Goal: find the pressure at which Ga4SbAsP2 (I-4) has a band gap of 1.837 eV within 0.001 eV, using TASK calculations in GPAW. All crystal structures had been relaxed with PBEsol before these calculations. Sampling is restricted to 0, 1.5, 3 and 4.5 GPa, with nothing in between.

Starting at 0 GPa yields 1.718 eV. Too low: that was the outcome of the first run, made at the end of the available range. With the search now confined to one side, 1.5 GPa is tried next and gives 1.779 eV.

By a linear estimate, the target lies at about 2.9 GPa. Running at the nearest setting, 3 GPa, yields 1.835 eV. Not yet far enough. At 4.5 GPa, further along, the value is 1.837 eV. The target of 1.837 eV is met within the tolerance, and the search is complete after four runs.